Screening of crystals of two elements for a specified Debye temperature

Which of the 15 crystals of two elements has a Debye temperature of 395.67 K, within 20.00 K? To answer this, candidates were calculated one after another with MACE-MPA-0 in MACE.

Prior calculations have established the mean nearest-neighbour distance of all the candidates, and we summarise them as follows.

| candidate | mean nearest-neighbour distance (Å) |
|---|---|
| V5Mo3 (P4/mmm) | 2.6452 |
| ZrIr3 (Cu3Au type) | 2.8213 |
| MnNi3 (Cu3Au type) | 2.5293 |
| Ge7Pb (P3m1) | 2.5121 |
| Pd4Mo (I4/m) | 2.7502 |
| CuPt3 (Cu3Au type) | 2.7497 |
| YZn (CsCl type) | 3.0968 |
| TiO2 (rutile) | 1.9600 |
| YAl2 (cubic Laves) | 2.9456 |
| ZrSn2 (Cmcm) | 2.9804 |
| AlN (wurtzite) | 1.9046 |
| Cr5Mo3 (P4/mmm) | 2.5739 |
| MoN (NiAs type) | 2.1745 |
| CuSn4 (Ccce) | 2.7899 |
| GeC (wurtzite) | 2.0028 |

In previous work on crystals of two elements, crystals with a larger mean nearest-neighbour distance were found for the most part to have a lower Debye temperature. This observation informed the order in which candidates were examined.

1. The first candidate, CuPt3, gave a Debye temperature of 277.04 K.
2. To raise the value, a candidate with a smaller mean nearest-neighbour distance was selected. Ge7Pb, with 2.5121 Å, gave 252.55 K.
3. Contrary to the rule of thumb, the value for Ge7Pb lies further from the target, so the mean nearest-neighbour distance is not all that matters. The search was continued. With the result below the target, the search moved to GeC, whose mean nearest-neighbour distance is smaller at 2.0028 Å, and obtained 626.10 K.
4. Fitting a straight line to the last two results suggests a mean nearest-neighbour distance of roughly 2.3170 Å. MoN, at 2.1745 Å, is the closest of the candidates left and gave 404.78 K.

As the value lies within the tolerance, this is the crystal sought, found after four runs.